This search finds the pressure that brings the density of Zr (hcp) to 7.25 g/cm³, with a tolerance of 0.03 g/cm³. All runs were done with PBEsol in Quantum ESPRESSO 7.5. Keep in mind that the calculations are available at 0, 2, 4 and 8 GPa and at no other settings.

Starting at 0 GPa, we obtain 6.75 g/cm³.

At this point the result is too low. It is known that pressure raises the density. Following that, the next run uses 4 GPa, and the value there is 7.01 g/cm³.

Drawing a straight line through the last two results, the target falls at about 7.7 GPa. The nearest setting we can use is 8 GPa. It gives 7.26 g/cm³.

That meets the target within the tolerance, which ends the search after three runs.